I tried to determine the biaxial strain in the (001) plane at which Ni2SiGe (Pmc2_1) reaches a mean nearest-neighbour distance of 2.3203 Å, allowing a deviation of 0.0006 Å. All runs were done with rev-vdW-DF2 in CP2K. The settings available to me were -2.4, -1.2, 0, +1.2 and +2.4 %, and no others.

I began with a run at 0 %, which gave 2.3102 Å. Because stretching a crystal usually moves its atoms apart, and my value was too low, I tried +1.2 % next and obtained 2.3138 Å. A linear estimate from the last two runs put the target at about +3.4 %. I could not use that value exactly, so I ran +2.4 % instead and obtained 2.3204 Å. Because this result is within the tolerance of the target, I did not need any further runs.